Finding the biaxial strain in the (100) plane that gives Si2GeN4 (Pm) a chosen minimum direct gap

For Si2GeN4 (Pm), we search for the biaxial strain in the (100) plane that brings the minimum direct gap to 3.910 eV, accepting any result within 0.020 eV. All runs use revPBE in SIESTA. The atomic positions and cell shapes had already been relaxed with PBE, not with the method used for these calculations. Runs are available at -1.2, 0, +1.2 and +2.4 % and at no other settings.

At 0 %, the starting point, the calculation yields 3.821 eV. The result is too low, but a single run says nothing about which way to go. A second run at +2.4 % gives 3.487 eV. The linear estimate from the last two runs is about -0.6 %. The nearest setting we can use is -1.2 %, and it gives 3.919 eV. That is within the tolerance, and the search stops here, after three runs in total.